This brief searches 12 point defects in crystals that contain carbon for a change in volume per atom of 4.087 % within 0.200 %. Candidates are calculated one by one with PBE in VASP 6.6.1. For each candidate, the distance to the site's neighbours from earlier calculations is as follows.

```
candidate  crystal structure                                                                 defect  mean distance to neighbours (Å)
Mo2Si3C5                 R3m                                             In-doped, cell of 40 atoms                           2.1577
CoNiC2O6                 R-3                                             Al-doped, cell of 40 atoms                           1.9453
HfSiC2                   R3m  Nb-doped, +2.25% biaxial strain in the (0001) plane, cell of 28 atoms                           2.0651
Rb2PtC2                P-3m1                                              B-doped, cell of 30 atoms                           1.4122
SnC                 wurtzite  Ga-doped, −0.75% biaxial strain in the (0001) plane, cell of 36 atoms                           2.0925
HfTi2CN2              I4/mmm                                             Sn-doped, cell of 30 atoms                           2.2391
Si5SnC6                 P3m1                                                                5.56% P                           2.2235
HfTiC2                  Pmmn                                             Mo-doped, cell of 32 atoms                           2.2129
SiC2N4                 Pn-3m                                             Al-doped, cell of 28 atoms                           1.6819
Si6SnC                   R3m                                             Al-doped, cell of 32 atoms                           2.5387
Nb4C3N                 P-6m2                                                                8.33% W                           2.2284
WSi3C4                  P3m1                                                               5.56% Al                           2.0024
```

The choice is guided by earlier results for point defects in crystals that contain carbon: where the distance to the site's neighbours is larger, the change in volume per atom is mostly larger too. A first calculation, for Nb4C3N with 8.33% W, gives -0.872 %. Below target. Next is Al-doped Si6SnC, whose distance to the site's neighbours is larger, at 2.5387 Å. It returns 4.307 %. Too high, so the search moves to a smaller distance to the site's neighbours and takes Sn-doped HfTi2CN2, with 2.2391 Å. The result is 2.327 %. Search closed without a match. On the results so far and the rule guiding the search, the wanted crystal should have a distance to the site's neighbours between 2.2391 Å and 2.5387 Å, but none of the untried candidates falls within that range. The nearest result was that of Al-doped Si6SnC, at 4.307 %.